The density of states near the Fermi level of TaAl (P4/mmm) depends on the thickness of a film with (110) faces, and the task is to find the setting at which it equals 0.565 states/eV per atom within 0.006 states/eV per atom. All calculations use PBE in VASP. The crystal structures were not relaxed with the method used for the properties but, in a preceding step, with PBEsol. It should be kept in mind that the runs are restricted to the settings 6, 7.9, 9.9 and 11.9 Å.

The initial run is made at 11.9 Å and gives 0.551 states/eV per atom. The search began at one of the two extreme settings, and the value obtained there was too low. This leaves only the settings on a single side as options, and 7.9 Å was run next. It gave 0.608 states/eV per atom. With the target somewhere between the values at 7.9 Å and 11.9 Å, the search continues at 9.9 Å, where the result is 0.566 states/eV per atom. The value now agrees with the target of 0.565 states/eV per atom within the tolerance, and the search is complete after three runs.